At which pressure does the lattice parameter c of SrSnO3 (Imma) reach 5.7124 Å, within 0.0040 Å? You answer this with HSE06 calculations in VASP 6.6.1. Only the settings 0, 2.5, 5, 7.5 and 10 GPa are available for runs.

The search begins at 7.5 GPa, which gives 5.6918 Å. So far the result is too low. We know that pressure usually shortens the lattice parameters. This tells us which side to search, and the next run uses 5 GPa, which gives 5.7117 Å. With this result the search is complete.